Using CP2K and PBE, we search for the biaxial strain in the (100) plane at which Si3Ge (P-4m2) reaches a minimum optical phonon frequency of 133.6 cm⁻¹ within 0.4 cm⁻¹. Calculations are available only at the following settings: -1, 0, +1 and +2 %.

At 0 %, the first result is 128.3 cm⁻¹. This is too low. With one point we cannot tell which way to go, so a second run is made at −1 %. It gives 125.0 cm⁻¹. From a linear estimate based on the last two results, the target lies near +1.6 %. At +2 %, the closest setting, the result is 133.4 cm⁻¹. Since this result is within the tolerance of the target, no further run is needed.